Y6GaInN8 (C2/m): setting the volume per atom by changing the strain along [010] under uniaxial stress

For Y6GaInN8 (C2/m), the strain along [010] under uniaxial stress is changed until the volume per atom is 13.21 Å³, within 0.01 Å³. All runs are done with LDA in VASP. Only the values -1.6, -0.8, 0, +0.8 and +1.6 % can be sampled in the calculations.

The first run, at 0 %, gives 13.17 Å³. The value is too low at this point. We moved to +1.6 %, since stretching a crystal usually gives it more volume. The new value is 13.26 Å³. A linear estimate from the last two runs puts the target near +0.71 %. The closest setting is +0.8 %. It gives 13.21 Å³. The value is within the tolerance. No further runs are needed. The search took three runs.